**Reaching a chosen density in Al2O3 (R-3c) by adjusting biaxial strain in the (0001) plane**

Our aim is to tune the biaxial strain in the (0001) plane until the density of Al2O3 (R-3c) equals 3.807 g/cm³ within 0.008 g/cm³, with every step computed using CHGNet 0.3.0 in the chgnet package. For this question we are restricted to runs at 0, +0.75, +1.5 and +2.25 %.

At 0 %, the initial run gives a value of 3.862 g/cm³. The result up to this point is too high. It is known that stretching a crystal usually lowers its density, so the setting has to be shifted accordingly, and with +0.75 % the calculation gives 3.823 g/cm³. Since the value moved toward the target but fell short, we go on to +1.5 % and obtain 3.781 g/cm³. The search ends without a suitable setting. The results for the neighbouring settings +0.75 % and +1.5 % lie on either side of the target of 3.807 g/cm³, but neither falls within the tolerance. The closer of the two is +0.75 %, with 3.823 g/cm³, and a straight line between the two results would reach the target at about +1.04 %.

For reference, every run discussed so far is collected in the following table, in the order in which it was carried out.

```
strain (%)  density (g/cm³)
0                     3.862
0.75                  3.823
1.5                   3.781
```